To find the biaxial strain in the (001) plane at which AgF (rock salt) has a volume per atom of 16.04 Å³ (within 0.01 Å³), I ran PBE calculations in GPAW 26.7.0. Calculations can only be done at 0, +0.75, +1.5 and +2.25 %.

Starting at 0 %, the result is 15.83 Å³.

So far the value is too low. The next setting follows from the fact that stretching a crystal usually gives it more volume, which points to +1.5 %. Its result is 15.95 Å³.

From the last two runs, a linear estimate lands at about +2.63 %. At +2.25 %, the closest setting available, the result is 16.04 Å³.

This is close enough to 16.04 Å³, and the search ends after three runs.